### Which biaxial strain in the (001) plane gives CaS (rock salt) the wanted volume per atom

For CaS (rock salt), the biaxial strain in the (001) plane giving a volume per atom of 23.072 Å³ within 0.060 Å³ is sought by calculation (PBE, Quantum ESPRESSO 7.5). Runs can be set up at -1.5, -0.75, 0, +0.75 and +1.5 %. Intermediate settings are not possible.

First run at 0 %: 23.238 Å³. With the value too high, -1.5 % is taken next, since stretching a crystal usually gives it more volume. Obtained: 22.678 Å³. From a linear estimate through the last two points, the target lies at about -0.44 %. The nearest setting available is -0.75 %, which gives 22.957 Å³. The target 23.072 Å³ falls between the results of the neighbouring settings -0.75 % and 0 %. Neither is within tolerance. Best available: -0.75 %, 22.957 Å³. By linear interpolation the target would be reached near -0.44 %.

Runs, in chronological order:

| strain (%) | volume per atom (Å³) |
|---|---|
| 0 | 23.238 |
| -1.5 | 22.678 |
| -0.75 | 22.957 |